The goal is a crystal with a density of 5.34 g/cm³, within 0.08 g/cm³, from a pool of 8 crystals of space group Imm2. Calculations with PET-OMat-S, run in UPET, check the candidates one by one.

What is known in advance is the mean atomic mass of each candidate, given in the following table.

```
candidate      mean atomic mass (u)
ZnCd2Hg2Se5                     109
Ga5P4N                           49
Ga2InN3                          49
Ge4Sn5C                          90
Al3As2N                          41
AlIn4B3Sb4As4                    82
Sc3AlInN5                        35
HfTiMoN3                         61
```

The search is guided by earlier results for crystals of space group Imm2, in which a higher mean atomic mass usually came with a higher density.

Calculated first, Ge4Sn5C yields a density of 5.55 g/cm³. Since the result is too high, the search turns to AlIn4B3Sb4As4, whose mean atomic mass is lower at 82 u. Its result is 5.40 g/cm³. This crystal meets the target, and the search stops here.